The task is to find, among 8 crystals that contain germanium, one whose effective hole mass is 0.205 mₑ within 0.050 mₑ. The effective hole mass comes from rSCAN calculations in GPAW 26.7.0, run for one candidate at a time. Before these calculations, the structures had been relaxed with r2SCAN. The band gap of each candidate is already known from earlier calculations:

| candidate | structure | band gap (eV) |
|---|---|---|
| Si2Ge3Sn | Cm | 0.402 |
| NaAgGeS3 | P2_1 | 1.821 |
| TiSiGeO6 | P2 | 4.714 |
| Si2GeSnO8 | Imm2 | 3.426 |
| Hf3Ge3N8 | P-6 | 2.039 |
| CsKGe2I6 | R3m | 1.180 |
| CsGeI3 | R3m | 1.129 |
| Al2GeSe | I-42d | 1.528 |

The choice follows a trend seen in earlier results for crystals that contain germanium: those with a larger band gap mostly have a larger effective hole mass as well.

Starting with Si2Ge3Sn, the calculated effective hole mass is 0.108 mₑ. The last result lies below the target. Going to a larger band gap, the choice is CsGeI3 with 1.129 eV, giving 0.173 mₑ. The value is acceptably close to 0.205 mₑ, which makes this crystal the answer.